## Which of the films with (110) faces has the wanted minimum direct gap

This section searches 13 films with (110) faces for one with a minimum direct gap of 1.440 eV. A deviation of 0.200 eV is allowed. Each candidate is calculated separately with r2SCAN in the unnamed code.

The next table shows one value per candidate. It is the mean nearest-neighbour distance, taken from earlier calculations.

| candidate | crystal structure | film | mean nearest-neighbour distance (Å) |
|---|---|---|---|
| Mg2As2O7(110) | C2/m | 5.2 Å | 1.7391 |
| Li2ClF(110) | P4/mmm | 11.8 Å | 2.1416 |
| LiGe2N3(110) | Cmc2_1 | 14.3 Å | 1.8422 |
| MgZnTe2(110) | – | 11 Å, Te at the surface | 2.6462 |
| Ga3AsN2(110) | Cmc2_1 | 10.3 Å | 2.0119 |
| SrGeF6(110) | Fm-3m | 5.9 Å | 1.8605 |
| SrCaTe2(110) | P4/mmm | 12.9 Å | 3.2148 |
| In2AsP(110) | I-42d | 4.3 Å | 2.5220 |
| ThSiO4(110) | I4_1/amd | 10.1 Å | 1.7534 |
| YSc2N3(110) | I4/mmm | 4.6 Å | 2.1651 |
| ZnMoO4(110) | P2/c | 10.8 Å | 1.8204 |
| Li2S(110) | antifluorite | 4.0 Å | 2.3691 |
| K2O(110) | antifluorite | 9.0 Å | 2.6471 |

Earlier results for films with (110) faces show a trend. Those with a larger mean nearest-neighbour distance mostly have a smaller minimum direct gap. We use this to guide the choice.

I started with MgZnTe2(110). The calculation gives 2.656 eV. The value lies above the target. A crystal with a larger mean nearest-neighbour distance is therefore next. This is K2O(110), at 2.6471 Å. The result is 1.451 eV. The result lies within the tolerance. This crystal is the answer, found after two runs.